We have 8 crystals of space group Pm-3m that contain carbon and want one with a Young's modulus of 535.94 GPa, give or take 20.00 GPa. Each candidate gets its own LDA calculation in GPAW.

The table below shows the mean nearest-neighbour distance of every candidate, taken from earlier calculations.

| candidate | mean nearest-neighbour distance (Å) |
|---|---|
| HfNb3C4 | 2.227 |
| Sc3InC | 2.409 |
| YAg3C | 2.347 |
| Hf3NbC4 | 2.268 |
| Ti3InC | 2.252 |
| Ta3InC | 2.312 |
| HfAg3C | 2.300 |
| ScAg3C | 2.301 |

The search draws on a trend in earlier results for crystals of space group Pm-3m that contain carbon. Those with a larger mean nearest-neighbour distance mostly show a lower Young's modulus. The search starts with HfAg3C. Its Young's modulus is 74.24 GPa. Since the value lies below the target, we choose HfNb3C4 for its smaller mean nearest-neighbour distance, 2.227 Å. Its result is 541.16 GPa. This crystal fits the target, and the search finishes after two runs.